Candidates: 13 crystals that contain lanthanum. The bulk modulus of each is calculated in turn with LDA in VASP until one reaches 83.74 GPa within 5.00 GPa.

For each candidate, mean nearest-neighbour distance is already available from earlier calculations:

```json
[
  {"candidate": "LaScAlBiO6", "structure": "R3", "mean nearest-neighbour distance (Å)": 2.01},
  {"candidate": "La3Y", "structure": "Cu3Au type", "mean nearest-neighbour distance (Å)": 3.56},
  {"candidate": "LaCuO2", "structure": "R-3m", "mean nearest-neighbour distance (Å)": 1.93},
  {"candidate": "LaSc3B", "structure": "Pm-3m", "mean nearest-neighbour distance (Å)": 2.57},
  {"candidate": "LaGe3", "structure": "Cu3Au type", "mean nearest-neighbour distance (Å)": 3.08},
  {"candidate": "LaLuO3", "structure": "P3m1", "mean nearest-neighbour distance (Å)": 2.24},
  {"candidate": "CaLa", "structure": "P4/mmm", "mean nearest-neighbour distance (Å)": 3.56},
  {"candidate": "LaY3Se4", "structure": "Pm-3m", "mean nearest-neighbour distance (Å)": 2.87},
  {"candidate": "LaSn3", "structure": "Cu3Au type", "mean nearest-neighbour distance (Å)": 3.32},
  {"candidate": "LaSc3", "structure": "Cu3Au type", "mean nearest-neighbour distance (Å)": 3.28},
  {"candidate": "LaS", "structure": "rock salt", "mean nearest-neighbour distance (Å)": 2.89},
  {"candidate": "LaY2BiSe4", "structure": "P4/mmm", "mean nearest-neighbour distance (Å)": 2.93},
  {"candidate": "La3Sc", "structure": "Cu3Au type", "mean nearest-neighbour distance (Å)": 3.49}
]
```

Within crystals that contain lanthanum, earlier results link a larger mean nearest-neighbour distance to a lower bulk modulus in most cases. The selection relies on this.

Candidate 1: La3Y. Result: 34.49 GPa. Since the value falls short of the target, LaS is chosen next for its smaller mean nearest-neighbour distance of 2.89 Å. Result: 95.83 GPa. From a straight line through the two latest results, the target corresponds to a mean nearest-neighbour distance of about 3.02 Å. The next candidate is LaGe3, at 3.08 Å, with a result of 83.03 GPa. This crystal satisfies the requirement, so no further candidates are checked. Total: three runs.